For HgPt3 (Cu3Au type), the density of states near the Fermi level depends on thickness of a film with (111) faces. The aim is a value of 1.11 states/eV per atom, within 0.01 states/eV per atom. The calculations are done with WC in FLEUR MaX-R8.1. The geometries were not relaxed in this step. They had been relaxed with r2SCAN before. The settings at which a calculation may be performed are restricted to 4.6, 6.9, 9.2 and 11.5 Å.

At 4.6 Å, the first run yields 1.33 states/eV per atom. The first value was too high. It came from a setting at the end of the range. Every other setting lies on the same side. We try 6.9 Å and get 1.11 states/eV per atom. The value is close enough to the target. No further runs are needed.